At what biaxial strain in the (001) plane does the band gap of BaTi2O5 (C2/m) reach 1.796 eV, to within 0.010 eV? We answer this with calculations using PBE in CP2K. The choice is restricted to -3, -1.5, 0, +1.5 and +3 %, since these are the only settings at which a run can be made.

The first run, at −1.5 %, gives 1.927 eV. The value is too high, but from one run we cannot tell the direction. So we try 0 %, which gives 1.878 eV. The last two points, joined by a straight line, reach the target at about +2.5 %. At +3 %, the nearest setting, the result is 1.712 eV. A straight line through the last two runs reaches the target at about +1.5 %. The nearest setting available is +1.5 %, which gives 1.802 eV. This result lies within the tolerance, which completes the search.

The table below lists all runs described above, in the order in which they were carried out.

| strain (%) | band gap (eV) |
|---|---|
| −1.5 | 1.927 |
| 0 | 1.878 |
| 3 | 1.712 |
| 1.5 | 1.802 |